# Screening crystals that contain niobium by maximum zone-centre phonon frequency without LO shift

A maximum zone-centre phonon frequency without LO shift of 244.99 cm⁻¹ is wanted, within 20.00 cm⁻¹. The candidates are 9 crystals that contain niobium. Each is calculated in turn, with PET-MAD-S 1.6 in UPET 0.3.1.

For each candidate, mean nearest-neighbour distance has already been calculated. The results are given in the table.

| candidate | structure | mean nearest-neighbour distance (Å) |
|---|---|---|
| TaNbSb2 | Imm2 | 2.7972 |
| HfTi2NbSi4 | Pmm2 | 2.5969 |
| HfTa2NbN4 | Cmmm | 2.2079 |
| TiNb5N6 | R32 | 2.1894 |
| NbMo2 | I4/mmm | 2.7464 |
| Ta2NbWO8 | Imm2 | 1.9925 |
| NbWSi4 | F222 | 2.5608 |
| Ta5NbC3 | Cm | 2.1909 |
| Zr2Nb2C3N | R-3m | 2.2603 |

Among crystals that contain niobium, a larger mean nearest-neighbour distance has mostly been found together with a lower maximum zone-centre phonon frequency without LO shift. The choice of candidates is guided by this.

For Ta5NbC3, taken first, a maximum zone-centre phonon frequency without LO shift of 644.74 cm⁻¹ is found.

This is too high. So a crystal with a larger mean nearest-neighbour distance is taken next: TaNbSb2, with 2.7972 Å. It gives 238.18 cm⁻¹.

This crystal meets the requirement. The search is finished after two runs.